### Dependence of the volume per atom of Rb3TiF7 (P4/mbm) on biaxial strain in the (001) plane

The biaxial strain in the (001) plane is varied until the calculated volume per atom of Rb3TiF7 (P4/mbm) comes within 0.020 Å³ of 19.038 Å³. All runs use PBE in VASP. No settings other than -0.5, 0, +0.5 and +1 % are accessible to calculation.

The first run, at +1 %, gives 19.138 Å³. At this stage the result was too high. It is known that stretching a crystal usually gives it more volume. Accordingly, the search moved to 0 %, where the calculated value was 18.911 Å³.

Drawing a straight line through the two latest results gives about +0.56 % for the target. The run is made at +0.5 %, the nearest available setting, and yields 19.025 Å³. This satisfies the tolerance. In total the search comprised three runs.